Which of 10 crystals that contain oxygen has an effective electron mass of 1.478 mₑ, within 0.030 mₑ? To find out, I calculated the effective electron mass for one candidate at a time. I used revPBE+D3 in SIESTA.

For each candidate, the minimum direct gap is already known from earlier work. The table shows these values.

```
candidate  structure  minimum direct gap (eV)
Li2CO3        P6_3/m                    5.417
In4GeO8         C2/m                    0.987
Mg6ZnCdO8       Cmmm                    2.006
Al4GeO8         C2/m                    3.729
Na2CO3          C2/m                    4.201
GeSnO4        I4_1md                    0.362
AlInO3            Cm                    1.944
NaInO2          R-3m                    2.046
Sr2CaO3        P-3m1                    3.606
LiO         P6_3/mmc                    2.110
```

Earlier results for crystals that contain oxygen show a trend. Those with a larger minimum direct gap mostly have a larger effective electron mass. We use this to guide the choice.

1. The search begins with Al4GeO8. Its effective electron mass is 0.437 mₑ.
2. Since the value is too low, the search moves to a larger minimum direct gap. The next candidate is Li2CO3, with 5.417 eV. It gives 1.465 mₑ.

This crystal meets the target. No further candidates need to be checked.